## Surface energy of TiSiC2 (P6_3mc) as a function of thickness of a film with (10-10) faces

For TiSiC2 (P6_3mc), we look for the thickness of a film with (10-10) faces at which the surface energy equals 1.77 J/m² within a tolerance of 0.01 J/m². The answer is found by running PBE calculations in Quantum ESPRESSO 7.5 at several settings. Calculations in this data set can be run only at 5.6, 8.4, 11.2 and 14 Å, and no intermediate settings are available.

At 8.4 Å, the starting point, the calculation yields 1.87 J/m².

The value is above the target. Since one run alone does not tell in which direction to go, a second one follows at 5.6 Å, giving 1.77 J/m². This meets the target of 1.77 J/m² within the tolerance, and the search stopped after two runs in total.